## Which of the crystals that contain titanium reaches the wanted bulk modulus?

This page follows a search among 13 crystals that contain titanium for a bulk modulus of 196.1 GPa, within 4.0 GPa. Each candidate gets its own PET-OMAD-S calculation in UPET 0.3.1. For each candidate, we already know the mean nearest-neighbour distance from previous calculations. The table collects these values.

| candidate | mean nearest-neighbour distance (Å) |
|---|---|
| TiFe (CsCl type) | 2.53 |
| TiO2 (P2_1/c) | 1.91 |
| TiCu (P4/nmm) | 2.56 |
| Ti3W3Si4 (Amm2) | 2.46 |
| TiCu6W (Pmm2) | 2.52 |
| HfTi3Si8 (Amm2) | 2.50 |
| TiTaMo2 (Heusler) | 2.74 |
| HfTi2TaSi4 (Pmmm) | 2.60 |
| ZrHfTi2Si4 (Pm) | 2.52 |
| TiMoCN (P4/mmm) | 2.12 |
| ZrHf2TiN4 (P2/m) | 2.21 |
| Ti3Al3C5 (P6_3/mmc) | 2.05 |
| Hf4TiTa5Si6 (P3) | 2.62 |

Earlier results for crystals that contain titanium suggest a rule of thumb. If the mean nearest-neighbour distance is larger, the bulk modulus is mostly lower, and this steers the search.

1. For TiMoCN, the first candidate, we get 262.5 GPa.
2. Since the value is too high, we try TiFe, which has a larger mean nearest-neighbour distance (2.53 Å). It gives 185.7 GPa.
3. Fitting a straight line to the last two results gives about 2.47 Å for the mean nearest-neighbour distance. The closest candidate left is Ti3W3Si4 (2.46 Å), which yields 198.8 GPa.

So this crystal is the one we look for, found after three runs.